The minimum direct gap of crystals that contain nitrogen and the search for a target value

Among 9 crystals that contain nitrogen, one with a minimum direct gap of 2.4 eV, within 0.1 eV, is sought. Candidates are calculated one at a time with DD-RSH-CAM in the unnamed plane-wave code. Geometries come from a prior relaxation with r2SCAN.

The known mean atomic masses of the candidates are listed below.

```
candidate,structure,mean atomic mass (u)
ZnAlNO,Pmc2_1,31
AlCdNO,Pmc2_1,42
ZrCdN2,P3m1,58
Hf2GeN4,I-42d,69
CaAlNO,Pmc2_1,24
ZrZnN2,P3m1,46
MgZrN2,P3m1,36
ZnCd2C3N6,C2/m,34
Al2Ga3N5,Imm2,33
```

The choice rests on earlier results for crystals that contain nitrogen, in which a higher mean atomic mass mostly comes with a smaller minimum direct gap.

Al2Ga3N5 comes first. Its minimum direct gap is 4.4 eV.

Too high, so the search moves to a higher mean atomic mass. ZrCdN2, at 58 u, gives 2.4 eV.

This crystal is the one that was looked for, so the search ends here.